Calculations in VASP with r2SCAN give the extinction coefficient at 589 nm of one candidate at a time. The search covers 10 crystals that contain oxygen. The target is 0.382, within 0.020. From earlier calculations, we already have the band gap for each candidate:

| candidate | structure | band gap (eV) |
|---|---|---|
| BaTa2Bi2O9 | I4/mmm | 2.6 |
| BeO | P4_2/mnm | 8.1 |
| BaPdPb2O4 | I4/mmm | 0.0 |
| Ba2SnO4 | I4/mmm | 3.4 |
| TiNiO3 | R-3 | 2.1 |
| Mg5HgO6 | P-6m2 | 0.3 |
| Ca12Si3SnO4 | Im-3m | 0.2 |
| AgNbO3 | P4mm | 1.8 |
| MgW2O6 | P-31m | 0.0 |
| PbO2 | rutile | 0.0 |

The choice is guided by earlier results. In crystals that contain oxygen, a larger band gap mostly comes with a lower extinction coefficient at 589 nm. The search begins with Mg5HgO6. It gives 0.163. The value is below the target. Next is BaPdPb2O4, with a smaller band gap of 0.0 eV. It gives 0.381. This is within the tolerance. It is the crystal we were looking for.